### Search among crystals with the zinc-blende structure for a target bulk modulus

This search looked among 9 crystals with the zinc-blende structure for one with a bulk modulus of 39.2 GPa, within 4.0 GPa. Candidates were calculated one after another using r2SCAN in VASP.

Values of the mean nearest-neighbour distance were available from earlier calculations for all candidates. They are collected in the table below.

| candidate | mean nearest-neighbour distance (Å) |
|---|---|
| CdO | 2.21 |
| SiSn | 2.60 |
| ScN | 2.12 |
| CuBr | 2.45 |
| SiC | 1.89 |
| BeS | 2.11 |
| CdS | 2.55 |
| AlSb | 2.68 |
| YSb | 3.01 |

For crystals with the zinc-blende structure, earlier results indicated that the bulk modulus is mostly lower where the mean nearest-neighbour distance is larger. This was used to pick candidates.

The search started from ScN, which gave 147.7 GPa.

The result was above the target, and the next candidate was chosen with a larger mean nearest-neighbour distance. This was AlSb (2.68 Å), which gave 55.9 GPa.

This was too high, so a crystal with a larger mean nearest-neighbour distance came next: YSb, with a mean nearest-neighbour distance of 3.01 Å. It gave 40.3 GPa.

The value was within the tolerance, so this crystal was taken as the result of the search.